## Search for a target minimum direct gap among crystals that contain germanium

This section identifies which of 13 crystals that contain germanium has a minimum direct gap of 5.2 eV, within 0.2 eV. The minimum direct gap is calculated for one candidate at a time with r2SCAN in VASP. The formation energy of every candidate is known from earlier calculations and is given in the following table.

| candidate | structure | formation energy (eV/atom) |
|---|---|---|
| Al2Ge2O7 | C2/c | −2.52 |
| Ge3P4 | P-43m | 0.03 |
| K2GeSnBr6 | Pm | −1.35 |
| CdGe2SnO7 | C2 | −1.77 |
| LuTaSiGeO8 | I-4m2 | −2.92 |
| GeSnO4 | P312 | −1.58 |
| Li8GeSnO8 | Amm2 | −2.13 |
| BaMgGe | half-Heusler | −0.39 |
| TiSi2GeO8 | Immm | −2.70 |
| Sc2HfGeO7 | Cm | −3.28 |
| ZrSiGeO6 | P2 | −2.73 |
| MgZrCdGeO6 | R3 | −2.52 |
| SiGe2SnO8 | C2/m | −2.04 |

For crystals that contain germanium, previous results show a smaller minimum direct gap in most cases where the formation energy is higher. This relation directs the search.

For the first candidate, Al2Ge2O7, the calculation gives 4.4 eV. Since the result is too low, LuTaSiGeO8 is chosen next for its lower formation energy (−2.92 eV/atom). Its calculation yields 4.0 eV. The result for LuTaSiGeO8 moved away from the target, contrary to the rule of thumb, so the formation energy does not determine the outcome alone. The search continues. Since the result is too low, Sc2HfGeO7 is chosen next for its lower formation energy (−3.28 eV/atom). Its calculation yields 5.2 eV. The result matches the target of 5.2 eV within the tolerance, so this is the crystal that was looked for.